We wanted to find the strain along a shortest lattice vector under uniaxial stress at which SnS2 (single layer) had a minimum optical phonon frequency of 198.61 cm⁻¹, give or take 0.60 cm⁻¹. For that we ran r2SCAN+D3(BJ) in the unnamed code. Only the settings 0, +1, +2 and +4 % are admissible for the calculations.

We started at +2 % and got 197.00 cm⁻¹.

That was too low, and from one run we could not tell which way to move, so we ran a second one at +1 %. It gave 198.55 cm⁻¹. This was close enough to 198.61 cm⁻¹, so no further runs were needed.